Which of these 9 crystals that contain boron has a minimum direct gap of 4.76 eV, within 0.10 eV? We find out by calculating one candidate after another with r2SCAN in VASP 6.6.1. For every candidate, the mean nearest-neighbour distance is available from earlier calculations. They are listed below.

| candidate | mean nearest-neighbour distance (Å) |
|---|---|
| SrAl2B2S7 (R32) | 1.992 |
| B3PN2 (I-4m2) | 1.676 |
| AlBAs2 (I2_12_12_1) | 2.203 |
| Al4GaB3As8 (Cm) | 2.223 |
| B5P3N2 (R3m) | 1.740 |
| RbZn2BH2O3 (R32) | 1.634 |
| SrAl2B2O7 (R32) | 1.548 |
| SrAl2B2Se7 (R32) | 2.124 |
| Na2AlBSe4 (I-4) | 2.327 |

The choice is guided by earlier results for crystals that contain boron, in which a larger mean nearest-neighbour distance mostly meant a smaller minimum direct gap.

SrAl2B2O7 first. Its minimum direct gap is 5.28 eV. Too high. So next a crystal with a larger mean nearest-neighbour distance: RbZn2BH2O3, whose mean nearest-neighbour distance is 1.634 Å. It gives 4.81 eV. That matches the target of 4.76 eV, so this crystal is the one, found after two runs.